We seek the strain along [0001] under uniaxial stress at which Al3AsP2 (P3m1) has a volume per atom of 21.74 Å³, within 0.02 Å³. The calculations use PBE in GPAW. The available settings are -1.5, -0.75, 0, +0.75 and +1.5 %. No others can be used.

A run at 0 % comes first. It returns 21.78 Å³.

The value so far is too high. We know that stretching a crystal usually gives it more volume. The next setting is therefore -1.5 %. It gives 21.58 Å³.

The results at -1.5 % and 0 % bracket the target. We try -0.75 %, which lies in between. The value is 21.68 Å³.

The search ends without a match. Neighbouring settings -0.75 % and 0 % bracket the target 21.74 Å³. Both results lie outside the tolerance. Setting 0 % comes closest, with 21.78 Å³. Interpolating between the two gives about -0.30 %.